In this part I wanted to find out at which biaxial strain in the (001) plane the band gap of ZrHfO4 (P-4m2) reaches 4.05 eV, within 0.02 eV. To answer this I ran calculations with LDA in the unnamed code. Runs were possible only at 0, +0.8, +1.6 and +2.4 %, so I had to choose from these values.

I began with a run at +1.6 %, which gave 3.87 eV. With the value too low and only one point so far, I needed a second run to see the trend. At +2.4 % I got 3.70 eV.

I drew a straight line through my last two results, which crosses the target near +0.75 %. The nearest setting available was +0.8 %, giving 4.04 eV. That is close enough to the target of 4.05 eV, and the search ended after three runs.